At which biaxial strain in the (100) plane does the mean nearest-neighbour distance of ZrSb2 (Fddd) come to 3.0722 Å, within 0.0050 Å? We find out with PBE in VASP. We can run the calculation only at -2.25, -1.5, -0.75 and 0 %.

We begin with 0 %. This gives 3.1032 Å.

Physics points the way here: stretching a crystal usually moves its atoms apart. With the value too high, we pick -0.75 %. The result is 3.0804 Å.

The direction is right, the step too short. At -1.5 % the result is 3.0573 Å.

Two neighbouring settings, -1.5 % and -0.75 %, enclose the target of 3.0722 Å. Still, both results miss the tolerance, and no setting lies between them. We take -0.75 % as the closest, at 3.0804 Å. The straight-line estimate for the target is about -1.02 %.